Which of 14 point defects in crystals that contain indium has a defect formation energy of 1.7 eV, to within 0.1 eV? Calculations with LDA in CP2K 2026.2, one candidate at a time, answer this.

From previous calculations, the maximum shift of a host atom of each candidate is as follows.

```
candidate     crystal structure                                               defect  max. shift of a host atom (Å)
Al2Ga3InP3N3               P31m                  Ga-on-Al antisite, cell of 36 atoms                           0.05
AlIn4As4P                    Cm    Al-on-In antisite (site 2 of 4), cell of 30 atoms                           0.14
In2TeSe                  Pmn2_1    Se-on-Te antisite (site 1 of 2), cell of 32 atoms                           0.08
In2Cu2SeS3                   C2            S vacancy (site 1 of 2), cell of 31 atoms                           0.60
Al2GaInSe6                   R3           Se vacancy (site 1 of 2), cell of 29 atoms                           1.23
In2SbP                     P3m1  In vacancy (next to 1 P and 3 Sb), cell of 35 atoms                           0.57
Ga2InAsP2                    Cm                         As vacancy, cell of 35 atoms                           0.69
GaInS2                    P-6m2           S vacancy (next to 3 In), cell of 31 atoms                           0.23
GaIn3Se3S                  P3m1           Se vacancy (site 1 of 3), cell of 31 atoms                           0.28
Al2In3As4P                  R3m    P-on-As antisite (next to 4 In), cell of 30 atoms                           0.07
GaIn4AsP4                   R3m     As-on-P antisite (site 1 of 4), cell of 30 atoms                           0.07
In4TeSe2S                  P3m1    Te-on-Se antisite (site 1 of 2), cell of 32 atoms                           0.07
InSe                   P6_3/mmc                         In vacancy, cell of 31 atoms                           1.33
AgInTe2                   P-4m2                         Te vacancy, cell of 31 atoms                           0.68
```

Earlier results for point defects in crystals that contain indium show that those with a larger maximum shift of a host atom mostly have a higher defect formation energy, which guides the choice.

For the Te vacancy in AgInTe2, the first candidate, the calculated defect formation energy is 2.2 eV.

Since the value is too high, a crystal with a smaller maximum shift of a host atom comes next. That is the In vacancy in In2SbP, at 0.57 Å, and it yields 1.7 eV.

This is the crystal in question, found after two runs.